**The thickness of a hydrogen-capped film with (10-10) faces at which SiGe (R-3m) has the wanted minimum direct gap**

Goal: find the thickness of a hydrogen-capped film with (10-10) faces at which SiGe (R-3m) has a minimum direct gap of 2.170 eV (±0.040 eV). All runs used HSE06@PBE in GPAW. Geometries come from an earlier relaxation with PBE. Runs are only available at 3.4, 4.6, 5.7 and 6.9 Å.

I started at 3.4 Å and got 3.069 eV.
The value from the first run, at the edge of the available settings, is too high. That leaves one direction only, and 5.7 Å gives 2.347 eV.
Correct direction, too small a step. Next run at 6.9 Å: 2.190 eV.
Close enough to 2.170 eV, so that ends the search after three runs.